Finding a crystal with a chosen longitudinal speed of sound among crystals of three elements

This section searches 15 crystals of three elements for one with a longitudinal speed of sound of 5.13 km/s. A deviation of 0.20 km/s is allowed. Each candidate is calculated separately with PBE+D3(BJ) in SIESTA. We begin with known values. The following table gives the mean nearest-neighbour distance of each candidate from earlier calculations.

```
candidate          mean nearest-neighbour distance (Å)
Ga2AsP (P-4m2)                                   2.407
MgSnN2 (R3m)                                     2.066
Mg3Ag2S4 (P-43m)                                 2.536
HgCdTe2 (P-4m2)                                  2.810
Al4SbAs3 (P-43m)                                 2.506
Cd2TeSe (P3m1)                                   2.683
CdSnO3 (R32)                                     2.145
Mg3CdO4 (Pm-3m)                                  2.210
Cs2CdCl4 (I4/mmm)                                2.858
Li2SnF6 (P-31m)                                  2.009
Al2SbAs (P3m1)                                   2.529
MgGeN2 (R3m)                                     1.897
Mg2AsCl (R3m)                                    2.553
MgSiN2 (P3m1)                                    1.793
Zn3CdO4 (P-43m)                                  2.014
```

The choice of candidate follows earlier results. For crystals of three elements, the longitudinal speed of sound mostly falls as the mean nearest-neighbour distance rises.

1. I started with Mg2AsCl. The calculation gives 3.91 km/s.
2. This result is too low. So the next candidate should have a smaller mean nearest-neighbour distance. I chose Ga2AsP, with a mean nearest-neighbour distance of 2.407 Å. It gives 5.41 km/s.
3. I drew a straight line through the last two results. It meets the target at a mean nearest-neighbour distance of roughly 2.434 Å. Al4SbAs3 is nearest to this, with 2.506 Å, and gives 5.56 km/s.
4. Against the rule of thumb, Al4SbAs3 moved the result away from the target. This shows that the mean nearest-neighbour distance is not all that counts. The search is not finished yet. Since the value is too high, the search moves to a larger mean nearest-neighbour distance. The next candidate is Mg3Ag2S4, with 2.536 Å. It gives 4.48 km/s.
5. Since the value is too low, the search moves to a smaller mean nearest-neighbour distance. The next candidate is Al2SbAs, with 2.529 Å. It gives 5.16 km/s.

This crystal meets the target. No further candidates need to be checked.